Minimum direct gap across crystals of space group P3m1 that contain phosphorus: search for a target value

Among 13 crystals of space group P3m1 that contain phosphorus, we look for one whose minimum direct gap equals 1.374 eV, within 0.100 eV, calculating one candidate after another with TASK in VASP 6.6.1. The crystal structures come from a prior relaxation with r2SCAN.

For all candidates, the mean atomic mass is available beforehand, as listed below.

| candidate | mean atomic mass (u) |
|---|---|
| AlIn2SbP2 | 73 |
| GaB2P3 | 31 |
| AlGa5As2P4 | 54 |
| Ga2InAs2P | 73 |
| Al6As5P | 47 |
| In6As5P | 91 |
| Ga3InAs2P2 | 67 |
| AlGa2InP4 | 51 |
| AlGa2P3 | 43 |
| AlIn5As3P3 | 77 |
| AlIn5As2P4 | 73 |
| AlIn2AsP2 | 66 |
| Al5GaP6 | 33 |

Earlier results for crystals of space group P3m1 that contain phosphorus show that those with a higher mean atomic mass mostly have a smaller minimum direct gap. This guides the choice of the next candidate.

We start with AlIn2AsP2, which gives 2.192 eV.

The result lies above the target. We move to a higher mean atomic mass and take AlIn5As3P3 (77 u), which yields 1.442 eV.

With this result, the crystal matches the target, and the search finishes.